# Finding a wanted transverse speed of sound among crystals of space group Imm2 that contain selenium

This search asks which of 11 crystals of space group Imm2 that contain selenium reaches a transverse speed of sound of 1.544 km/s, within 0.040 km/s. The transverse speed of sound is computed for a single candidate at each step, with Stillinger-Weber in LAMMPS.

We already have the mean atomic mass for all candidates, as listed below.

```
candidate    mean atomic mass (u)
Zn4CdTeSe4                  81.74
Zn5SeS4                     53.41
Zn3TeSe2                    80.28
Hg5TeSe4                   144.64
Zn4HgTeSe4                  90.56
Cd5Hg2Te6Se                129.13
Cd5TeSe4                   100.55
Cd2Hg3Te4Se                141.60
Zn7Se6S                     68.82
Hg7Se6S                    136.43
Zn5TeSeS3                   62.97
```

Earlier results give us a hint for crystals of space group Imm2 that contain selenium. Those whose mean atomic mass is higher mostly have a transverse speed of sound that is lower, so we pick candidates with that in mind. Our first calculation is for Zn4HgTeSe4, and it gives a transverse speed of sound of 2.132 km/s. We need to come down, so we try a higher mean atomic mass: Cd2Hg3Te4Se at 141.60 u, which gives 1.537 km/s. With this result within the tolerance, we have found our crystal after two runs in total.